# Matching a chosen band gap within crystals that contain scandium

Which of these 13 crystals that contain scandium comes to a band gap of 2.909 eV within 0.100 eV? Candidates are taken one at a time, with PBEsol calculations in SIESTA 5.4.2.

From earlier work, the mean nearest-neighbour distance of each candidate is as follows.

| candidate | mean nearest-neighbour distance (Å) |
|---|---|
| Sc2O3 (R3m) | 2.042 |
| ScAg3C (Pm-3m) | 2.331 |
| Sc2ZnSi (P4/mmm) | 2.828 |
| Sc2AsN (Cm) | 2.211 |
| Y6ScGaN8 (R-3m) | 2.359 |
| LaScO3 (R-3c) | 2.132 |
| ScAg2Au (Heusler) | 2.833 |
| ScZr3S4 (Pm-3m) | 2.582 |
| ScTaSi2O8 (I-4m2) | 1.706 |
| Sc3InO6 (Cm) | 2.044 |
| KScZr2O6 (Amm2) | 2.089 |
| Sc7GaN8 (Pmm2) | 2.067 |
| Sc2InN3 (P3m1) | 2.101 |

Previous results suggest that, for crystals that contain scandium, the band gap is mostly smaller where the mean nearest-neighbour distance is larger. Candidates are picked with this in mind. First up is Sc2InN3, which gives 1.757 eV. As the result is below the target, the next candidate should have a smaller mean nearest-neighbour distance. ScTaSi2O8, at 1.706 Å, comes out at 3.568 eV. That is too high, so a crystal with a larger mean nearest-neighbour distance is next: Sc2O3, whose mean nearest-neighbour distance is 2.042 Å. It gives 2.897 eV. This crystal meets the target of 2.909 eV, so no further candidates need checking.